Let's find a crystal among 13 crystals that contain fluorine whose band gap is 3.1 eV, within 0.2 eV. We run the unnamed code with PBEsol on one candidate at a time.

The table below gives the mean atomic mass of each candidate, which we know in advance.

| candidate | structure | mean atomic mass (u) |
|---|---|---|
| SnClF | Pnma | 58 |
| AgPbSeF | P4/nmm | 103 |
| RbMnF3 | cubic perovskite | 39 |
| RbMnF3 | Pm-3m | 39 |
| CaF2 | fluorite | 26 |
| HgF2 | fluorite | 80 |
| PbF2 | anatase | 82 |
| Hg3S2F2 | I2_13 | 101 |
| LaF2 | P1 | 59 |
| BaScO2F | P4/mmm | 47 |
| BaZnSbF | P4/nmm | 86 |
| SrClF | P4/nmm | 47 |
| K3GaF6 | Fm-3m | 30 |

Earlier results give a useful rule for crystals that contain fluorine: where the mean atomic mass is higher, the band gap is mostly smaller. We let this guide the choice.

The first candidate is CaF2, which gives 7.2 eV. Too high. HgF2, whose mean atomic mass is 80 u, is higher in mean atomic mass and gives 0.8 eV. A straight line through the two latest results crosses the target at a mean atomic mass of about 61 u. So we pick LaF2, with 59 u, and get 0.0 eV. With LaF2 we actually got further from the target, which the rule of thumb didn't predict. Clearly the mean atomic mass doesn't decide everything. With the value below the target, K3GaF6 is tried next for its lower mean atomic mass of 30 u. The result is 6.0 eV. The result exceeds the target. The next choice, BaScO2F, has a higher mean atomic mass of 47 u and gives 3.1 eV. That matches the target of 3.1 eV, and we can stop after five runs.